## The ionisation energy across sheets that contain chlorine and the search for a match

Among 13 sheets that contain chlorine, we look for one with an ionisation energy of 8.18 eV, within 0.07 eV, calculating the ionisation energy with PBE+D3(BJ) in the unnamed plane-wave code for one candidate at a time.

Each candidate's mean nearest-neighbour distance is already available from earlier calculations, and we list these values here.

```
candidate,form,mean nearest-neighbour distance (Å)
Zr2TiSnN4Cl4,2 layers,2.2015
CdCl2,3 layers,2.4918
GaTeCl,3 layers,2.3529
LuYCl6,3 layers,2.6012
MgCl2,"parallel, Cl over Mg",2.5061
NiCl2,2 layers,2.3867
NaNbCl6,2 layers,2.4157
Re3Se4Cl,2 layers,2.4796
AlCl3,2 layers,2.3317
CuCl2,single layer,2.2840
MgCdCl4,3 layers,2.5428
PdPtCl4,2 layers,2.3124
LiBiBr2Cl2,single layer,2.6718
```

In earlier results for sheets that contain chlorine, candidates with a larger mean nearest-neighbour distance mostly also had a higher ionisation energy, so we let the mean nearest-neighbour distance steer the search.

First in line is CuCl2. Its ionisation energy is 6.59 eV. To bring the result up, we pick a crystal with a larger mean nearest-neighbour distance, namely MgCdCl4 (2.5428 Å), and obtain 7.88 eV. Following a straight line through the previous two results, the target lies at a mean nearest-neighbour distance of about 2.6030 Å. We therefore take LuYCl6, whose mean nearest-neighbour distance of 2.6012 Å is closest among the rest, and obtain 8.16 eV. The result falls within the tolerance, so this is the crystal the search was after.